The target is a density of 4.60 g/cm³ for In4P3Cl3 (P-1), with a tolerance of 0.01 g/cm³. The setting varied is the biaxial strain in the (001) plane. Each run uses PBE+D3(BJ) in VASP. The set of possible settings was limited to -2, -1, 0, +1 and +2 %.

A first calculation at 0 % returns 4.46 g/cm³. The value obtained so far is too low. Since stretching a crystal usually lowers its density, the search moves to -1 %. This run gives 4.52 g/cm³. A linear estimate from the last two points puts the target near -2.3 %. We run at -2 %, the closest setting available. The result is 4.60 g/cm³. The result falls within the tolerance. In total, the search took three runs.